Using VASP 6.6.1 with PBE+U, the formation energy is calculated for one of 8 crystals of three elements after another, until one comes within 0.090 eV/atom of -2.552 eV/atom.

The table below gives the known mean atomic mass for each candidate.

| candidate | mean atomic mass (u) |
|---|---|
| CdFeF4 (I4/mcm) | 41 |
| Ni4Bi2O9 (P2_1) | 53 |
| VCr3O6 (R3) | 30 |
| EuGaSn (Cmcm) | 113 |
| Gd2Ga9Co3 (Cmcm) | 80 |
| EuCu10P4 (C2/m) | 61 |
| Eu2ErRh (Pnma) | 144 |
| Sr4Fe2O7 (Cmce) | 44 |

Earlier results for crystals of three elements show that those with a higher mean atomic mass mostly have a higher formation energy, which helps guide the choice.

1. The search starts with EuGaSn, which gives -0.566 eV/atom.
2. Since the result is above the target, a crystal with a lower mean atomic mass comes next. CdFeF4, at 41 u, gives -2.495 eV/atom.

This is the crystal that was being looked for, so the search ends here.